Here's a search through 9 sheets that contain tellurium for a band gap of 0.670 eV (tolerance 0.030 eV). Each band gap is a PBEsol+D3(BJ) calculation in GPAW, done one candidate at a time. From earlier calculations we already know the mean nearest-neighbour distance of every candidate:

| candidate | form | mean nearest-neighbour distance (Å) |
|---|---|---|
| AlGaTeSe | single layer | 2.50 |
| BiSbTe2Se | single layer | 2.94 |
| AlGa5Te3Se3 | single layer | 2.50 |
| Ga2TeSe | parallel, Se over a hollow | 2.49 |
| In2TeSe | single layer | 2.71 |
| SbAsTe2Se | single layer | 2.81 |
| Sn3Te2S4 | single layer | 2.62 |
| Al2TeSe | single layer | 2.54 |
| BiSbTeSe2 | turned 180°, Se over Se | 2.86 |

Earlier results for sheets that contain tellurium show that a larger mean nearest-neighbour distance mostly goes with a smaller band gap, so that's a useful guide for picking the next candidate. Al2TeSe comes first, at 1.375 eV. That's too high, so next is a crystal with a larger mean nearest-neighbour distance: BiSbTeSe2, at 2.86 Å. It gives 0.686 eV. It's within the tolerance, so this is the one. Total: two runs.